At what biaxial strain in the (100) plane does the density of SrRuO3 (I4/mcm) reach 6.508 g/cm³, within 0.008 g/cm³? This is determined by calculations with PBE in Quantum ESPRESSO 7.5. The runs are restricted to the settings -2.4, -1.6, -0.8 and 0 %. Intermediate values cannot be computed.

Starting at 0 %, the result is 6.339 g/cm³. It is known that stretching a crystal usually lowers its density. With the current value too low, this points to -0.8 % as the next setting, which gives 6.394 g/cm³. A linear estimate through the two latest runs gives about -2.46 %. The run at the nearest setting, -2.4 %, yields 6.504 g/cm³. This is within the tolerance, and the search ends here.

All runs described above are listed below in the order in which they were made.

| strain (%) | density (g/cm³) |
|---|---|
| 0 | 6.339 |
| -0.8 | 6.394 |
| -2.4 | 6.504 |